## Search among crystals of three elements for a target volume per atom

Which of 9 crystals of three elements has a volume per atom of 12.9 Å³, within 0.3 Å³? The volume per atom is calculated with optB88-vdW in VASP, one candidate at a time.

Known mean atomic mass of the candidates:

```
candidate,structure,mean atomic mass (u)
Zr2SO,P-6m2,58
MgGeO3,Cmcm,29
Al2CoPt,Heusler,77
TaVH,Cm,78
In3Ni2Ag,Cmmm,95
W2SeS3,P3m1,90
Ta3W3N4,P4mm,115
VMoN,I4_1md,54
Co2NiSi6,Immm,38
```

Within crystals of three elements, earlier results show mean atomic mass and volume per atom mostly rising together, a higher mean atomic mass with a larger volume per atom. This guides the search.

Starting with Al2CoPt gives a volume per atom of 13.3 Å³.

This is too high, so the next candidate has a lower mean atomic mass: Zr2SO, with 58 u. It gives 15.1 Å³.

Zr2SO gives a result further from the target, contrary to the rule of thumb. So more than mean atomic mass matters. The next candidate, Co2NiSi6, was chosen for its lower mean atomic mass of 38 u, because the previous value was too high. It gave 13.0 Å³.

The result is within the tolerance. This crystal is the one sought, found after three runs.